**Search among crystals of space group P6_3mc for a target maximum zone-centre phonon frequency without LO shift**

This entry searches 15 crystals of space group P6_3mc for a maximum zone-centre phonon frequency without LO shift of 146 cm⁻¹ within 20 cm⁻¹. Each candidate is calculated in turn with r2SCAN in GPAW.

The following values of volume per atom come from earlier calculations on the candidates.

| candidate | volume per atom (Å³) |
|---|---|
| Hg2TeS | 30.812 |
| HgTe | 35.551 |
| SiSn3 | 31.011 |
| Cd2SeS | 26.985 |
| SiGe | 21.442 |
| Hg2SeS | 28.049 |
| ZnPbSe2 | 29.783 |
| ZnTe | 28.253 |
| GeC | 11.946 |
| Ge3C | 17.163 |
| ZrSiC2 | 13.367 |
| ZnHgSe2 | 26.018 |
| ZnHgS2 | 22.623 |
| HgS | 26.311 |
| Zn2TeS | 23.733 |

Within crystals of space group P6_3mc, earlier data link a larger volume per atom with a lower maximum zone-centre phonon frequency without LO shift in most cases. This guides the choice, and the rule is not applied beyond crystals of space group P6_3mc.

1. Starting with SiSn3, the calculated maximum zone-centre phonon frequency without LO shift is 333 cm⁻¹.
2. Above target, so a larger volume per atom is needed. HgTe, at 35.551 Å³, gives 134 cm⁻¹.

With this result the crystal meets the target of 146 cm⁻¹, after two runs in all.